The task is to find which of 9 crystals that contain arsenic has a band gap of 1.617 eV, within 0.070 eV. We calculate the band gap one candidate at a time with HSE06+D3(BJ) in VASP. The structures are relaxed with r2SCAN first and then used as they are.

The table below lists the known mean atomic mass of each candidate.

```
candidate,mean atomic mass (u)
Al4As3P (P-43m),45.46
LiZnAs (half-Heusler),49.08
Al2InBiAs2 (P3m1),87.93
MgAg2HgAs2S6 (P1),65.24
In3SbAsP (Cm),95.35
Al2GaAs2P (P3m1),50.75
In4As3P (P-43m),89.38
InAs (wurtzite),94.87
GaIn2Sb2As (Imm2),102.97
```

Among crystals that contain arsenic, those with a higher mean atomic mass mostly have a smaller band gap, according to earlier results. We use this to choose the next candidate. The search begins with Al2InBiAs2. Its band gap comes out at 0.000 eV. That is too low, so the next candidate has a lower mean atomic mass: LiZnAs, at 49.08 u. It gives 1.602 eV. This crystal satisfies the target of 1.617 eV within the tolerance, and the search closes after two runs.